## A target formation energy among crystals of space group Fmmm that contain silicon

The task: find one of 10 crystals of space group Fmmm that contain silicon whose formation energy is -0.517 eV/atom, within 0.006 eV/atom. We calculate candidates one by one with PBE in GPAW. We already know the volume per atom of every candidate from earlier calculations. Here they are.

| candidate | volume per atom (Å³) |
|---|---|
| Ti2VSi6 | 13.89 |
| Ti6TaNbSi8 | 15.04 |
| TaW2Si6 | 14.05 |
| NbW2Si6 | 14.05 |
| ZrMoSi | 16.54 |
| W2MoSi6 | 13.68 |
| SiGeO4 | 20.14 |
| VW2Si6 | 13.48 |
| Ta2VSi6 | 14.26 |
| VMo2Si6 | 13.41 |

The choice follows a trend from earlier results for crystals of space group Fmmm that contain silicon: a larger volume per atom mostly comes with a lower formation energy.

First we calculate VMo2Si6. We get -0.457 eV/atom. We need a lower value, so we move to a larger volume per atom. W2MoSi6 has 13.68 Å³ and gives -0.384 eV/atom. Here the guide does not hold. W2MoSi6 moves away from the target, so the volume per atom is not the whole story. We go on. We need a lower value, so we move to a larger volume per atom. Ta2VSi6 has 14.26 Å³ and gives -0.379 eV/atom. Ta2VSi6 breaks the rule of thumb. Its result moves away from the target. The volume per atom alone does not decide. We continue. We need a lower value, so we move to a larger volume per atom. Ti6TaNbSi8 has 15.04 Å³ and gives -0.466 eV/atom. Above the target. Next comes ZrMoSi, with a larger volume per atom of 16.54 Å³. It gives -0.521 eV/atom. That matches the target of -0.517 eV/atom, and we stop here after five runs.